Finding the biaxial strain in the (110) plane that gives MgZnO2 (P4/mmm) the band gap I want

To find the biaxial strain in the (110) plane at which MgZnO2 (P4/mmm) has a band gap of 1.506 eV (within 0.009 eV), I ran a series of LDA calculations with CP2K. Runs are only possible at 0, +0.8, +1.6 and +2.4 %, so the answer has to come from one of those settings.

The first run, at 0 %, gives 1.551 eV. The first run used the setting at the very end of the range, and its result was too high, so the search continued with the settings on the only side left, beginning with +1.6 %. It gave 1.441 eV.

From a straight line through the last two runs, the target should be met at around +0.65 %. The closest setting is +0.8 %, and it gives 1.510 eV. That meets the target within the tolerance, so we can stop here.